**Finding the biaxial strain in the (0001) plane at which Sr2TlAsI2 (P-6m2) reaches a target mean nearest-neighbour distance**

We determine at what biaxial strain in the (0001) plane the mean nearest-neighbour distance of Sr2TlAsI2 (P-6m2) comes to 3.3518 Å within a tolerance of 0.0020 Å. The calculations are carried out with PBE in CP2K. Only the settings 0, +0.75, +1.5 and +2.25 % are admissible in the runs, which means that the search proceeds over these values alone.

A first calculation at 0 % gives a value of 3.3478 Å.

As the current result is too low and stretching a crystal usually moves its atoms apart, the search continues on the side this indicates, with +0.75 %. That run gives 3.3586 Å. Between the neighbouring settings 0 % and +0.75 % the result passes the target of 3.3518 Å, but neither lies within the tolerance, so no setting is found. The nearest is 0 %, which gives 3.3478 Å. A linear interpolation between the two results reaches the target at roughly +0.28 %.